# Choosing among crystals of space group R3m by their band gaps

We search 11 crystals of space group R3m for a band gap of 1.394 eV, allowing 0.100 eV. The candidates are calculated one after another with PBE+D3(BJ), using Quantum ESPRESSO. The geometry of each crystal was taken from a previous relaxation with PBE. We already know the mean atomic mass of each candidate. The values are these:

| candidate | mean atomic mass (u) |
|---|---|
| GaIn3Sb2As2 | 101 |
| LiNO3 | 14 |
| Mg5Zn3O8 | 28 |
| GaIn3As4 | 89 |
| GaAlSb2 | 85 |
| CaSiGe | 47 |
| AlB3N4 | 14 |
| Si4PbC5 | 38 |
| NaNO3 | 17 |
| In5SbAs2P2 | 91 |
| KNO3 | 20 |

For crystals of space group R3m, earlier results show that mean atomic mass and band gap mostly move in opposite directions: a higher mean atomic mass usually means a smaller band gap. The choice follows from this. For the first candidate, GaIn3As4, the calculation gives 0.000 eV. Since the value is too low, we choose Si4PbC5, whose mean atomic mass is lower, at 38 u. Its result is 0.000 eV. Too low. A lower mean atomic mass should help, so the next candidate is LiNO3, with a mean atomic mass of 14 u. It gives 2.578 eV. From a straight line through the two latest results, we expect the target near a mean atomic mass of 25 u. The nearest remaining candidate is Mg5Zn3O8, with 28 u, which gives 1.875 eV. To summarize the outcome: the wanted crystal should have a mean atomic mass between 28 u and 38 u, judging by the results and by the rule used throughout. None of the untried candidates lies there, so the search stops without a match. For reference, the closest value is 1.875 eV, found for Mg5Zn3O8.